We searched for the share of In replaced by Ga that brought the density of InBPN (P3m1) to 4.333 g/cm³, within 0.030 g/cm³, using PBE calculations in the unnamed code. Runs were limited to 0, 33.3, 66.7 and 100 %, and the answer was sought among these settings only.

We started at 0 %, which gave 5.015 g/cm³.

The opening run sat at one end of the range of settings, and its result was too high. That left settings on one side only, and the run at 33.3 % that followed gave 4.824 g/cm³.

The result improved but still missed the target, so the search moved further, to 66.7 %, giving 4.601 g/cm³.

That moved toward the target without reaching it, and we continued to 100 %, which gave 4.333 g/cm³.

This was close enough to the target, and we stopped the search at that point.

The following table records every run, in the sequence in which it was done.

| share replaced (%) | density (g/cm³) |
|---|---|
| 0 | 5.015 |
| 33.3 | 4.824 |
| 66.7 | 4.601 |
| 100 | 4.333 |